Which of 14 crystals of space group C2/m has a minimum direct gap of 1.41 eV, within 0.20 eV? The minimum direct gap is calculated with GLLB-SC in GPAW, one candidate at a time. Structural relaxation was done separately, with r2SCAN, before these calculations. The following table lists the mean atomic mass of each candidate, which is already available.

```
candidate,mean atomic mass (u)
ScInCu2O4,43.86
YCN,38.31
Si3SnO8,27.58
SiGe3O8,31.16
ZrSi3O8,25.29
Y2Ti2O7,35.05
Mg3Zn2Cd3S8,49.84
Ga3AlN4,36.52
Mg2HgC3N6,30.77
TaNbO5,50.55
YSc2N3,36.81
Ag2CO3,45.96
Pb4Te2SeS,149.38
Cd2HgC3N6,45.46
```

The choice is guided by earlier results for crystals of space group C2/m, in which a higher mean atomic mass mostly coincides with a smaller minimum direct gap.

Starting with Cd2HgC3N6, the result is 2.67 eV.

Above the target, the search moves to a higher mean atomic mass and takes TaNbO5 (50.55 u). This gives 4.05 eV.

Against the rule of thumb, the value for TaNbO5 departs from the target. The mean atomic mass is therefore only a partial guide, and the search continues. Being above the target, this calls for a higher mean atomic mass. Pb4Te2SeS, at 149.38 u, gives 1.31 eV.

With a result inside the tolerance, this is the crystal sought, found after three runs.